This memo reports a search for the share of Te replaced by S at which HgTe (zinc blende) has a Young's modulus of 40.4 GPa, to within 0.8 GPa. All runs use Stillinger-Weber in LAMMPS. Runs are available only at 0, 25, 50, 75 and 100 %.

A first calculation at 0 % returns 38.9 GPa. Run one was made at the end of the range and returned too low a value. That leaves settings on one side only. 50 % comes next and gives 44.6 GPa. Since the results at 0 % and 50 % bracket the target, the next run is at 25 %, which lies between them. Result: 42.9 GPa. For the neighbouring settings 0 % and 25 %, the results sit on either side of 40.4 GPa, but neither lies within tolerance. The search closes here without a match. Nearest is 0 % at 38.9 GPa, and linear interpolation suggests about 9 %.

The table below gives every run from this memo, in order of execution.

| share replaced (%) | Young's modulus (GPa) |
|---|---|
| 0 | 38.9 |
| 50 | 44.6 |
| 25 | 42.9 |